# Searching among crystals that contain niobium for a crystal with a chosen density of states near the Fermi level

This search looks among 9 crystals that contain niobium for a density of states near the Fermi level of 0.47 states/eV per atom within 0.03 states/eV per atom. Each candidate is calculated in turn with LAK in VASP 6.6.1. Relaxation of the structures had been done with LDA before this step.

The mean atomic mass is already known for each candidate and is listed below.

| candidate | structure | mean atomic mass (u) |
|---|---|---|
| NbNi4Ge3 | Pm | 68.20 |
| TaNbRu6 | P4/mmm | 110.03 |
| Lu2ScNb | Pmm2 | 121.95 |
| NbO2 | rutile | 41.63 |
| Ti4NbN5 | R-3m | 35.44 |
| HfNbCN | R3m | 74.35 |
| TaNbCo6 | P4/mmm | 78.43 |
| La2ScNb | Pmm2 | 103.92 |
| Sr2NbPbO6 | P4/mmm | 57.13 |

Among crystals that contain niobium, a higher mean atomic mass has mostly gone with a higher density of states near the Fermi level in earlier results, and the choice here follows this. For the first candidate, Lu2ScNb, the density of states near the Fermi level comes out at 0.96 states/eV per atom. Too high. Next is TaNbCo6, whose mean atomic mass of 78.43 u is lower, with a result of 0.58 states/eV per atom. Joining the last two results by a straight line gives a mean atomic mass of about 65.83 u. NbNi4Ge3, with 68.20 u, is nearest among those left and yields 0.55 states/eV per atom. Next, NbO2 is chosen, since its mean atomic mass of 41.63 u lies nearest to the 40.92 u given by a straight line through the last two results. It gives 0.45 states/eV per atom. Here the result is within the tolerance around the target 0.47 states/eV per atom, so this is the crystal sought.